At which strain along [110] under uniaxial stress does the minimum direct gap of In2Tl2IBr2Cl (P4mm) reach 1.460 eV, within 0.007 eV? PBE calculations in the unnamed plane-wave code answer this. No setting other than -3.6, -2.4, -1.2 and 0 % can be run.

A first calculation at 0 % returns 1.553 eV.

The opening run, at an extreme setting, gave too high a value. That leaves settings on a single side. Next is -1.2 %, with a result of 1.515 eV.

A straight line through the last two runs reaches the target at about -2.9 %. The nearest available setting, -2.4 %, gives 1.464 eV.

That result meets the target of 1.460 eV within the tolerance. The search stops after three runs.